SiGeO4 (Imm2): lattice parameter a controlled by pressure

Which pressure gives SiGeO4 (Imm2) a lattice parameter a of 5.446 Å, to within 0.002 Å? PBEsol runs in GPAW 26.7.0 settle this. Only the settings 0, 2.5, 5 and 7.5 GPa are available for runs.

At 0 GPa the first run gives 5.463 Å. 2.5 GPa is chosen next, because the value is too high and pressure usually shortens the lattice parameters. It gives 5.445 Å. This matches the target of 5.446 Å within the tolerance, so the search ends after two runs.